For MgZnPI (P3m1), the minimum direct gap should come to 1.27 eV, within 0.02 eV. Calculations with r2SCAN in Quantum ESPRESSO determine the pressure needed. All structures were taken after a relaxation with PBEsol. Calculations are available only at the following settings: 0, 2, 4 and 8 GPa.

A first calculation at 8 GPa yields 1.61 eV. Starting at an extreme setting gave a value above the target. The remaining candidates therefore all lie on one side, and 4 GPa is tried next. The result is 1.46 eV.

From the last two runs, a linear estimate gives about -1.1 GPa. The closest available setting, 0 GPa, yields 1.27 eV. This lies within the tolerance of the target, so the search ends after three runs.